Locating a prescribed net spin moment per atom within a set of crystals of space group P4/mmm that contain platinum

Among 11 crystals of space group P4/mmm that contain platinum, the aim is to find one with a net spin moment per atom of 0.75 μB, within 0.06 μB. The net spin moment per atom is calculated with PBE in FLEUR MaX-R8.1, one candidate at a time. Before these calculations, all structures had been relaxed with PBEsol. The density of states near the Fermi level of every candidate is known from earlier calculations. The following table collects these values.

| candidate | DOS within 0.2 eV of the Fermi level (states/eV per atom) |
|---|---|
| FePd6Pt | 1.12 |
| CoNi6Pt | 1.42 |
| Fe4Ni3Pt | 0.63 |
| MnFePt6 | 0.80 |
| MnPd6Pt | 1.47 |
| CoPtW6 | 0.92 |
| Fe3Co2Pt | 0.71 |
| Mn5Ni2Pt3 | 0.62 |
| Co5Ni2Pt3 | 1.28 |
| FeCo6Pt | 1.14 |
| FeNiPt2 | 0.84 |

Earlier results for crystals of space group P4/mmm that contain platinum show that the density of states near the Fermi level and the net spin moment per atom mostly move in opposite directions. This trend guides the choice of candidates. The calculation begins with MnPd6Pt and yields 0.56 μB. Since the result is too low, a candidate with a lower density of states near the Fermi level is chosen. CoNi6Pt has a density of states near the Fermi level of 1.42 states/eV per atom and gives 0.75 μB. This crystal meets the target of 0.75 μB within the tolerance. Two runs were needed in total.